This entry tracks the search for the biaxial strain in the (001) plane that brings the volume per atom of BaNaZrBiO6 (F-43m) to 14.59 Å³, within 0.02 Å³, using PBEsol calculations in VASP. We only have calculations at -0.5, 0, +0.5 and +1 %, so those are the settings to choose from.

A first calculation at 0 % comes out at 14.35 Å³. So far the result is too low. We know that stretching a crystal usually gives it more volume, so the search moves to +1 %. That run gives 14.58 Å³. That counts as a match for the target, and the search ends here after two runs.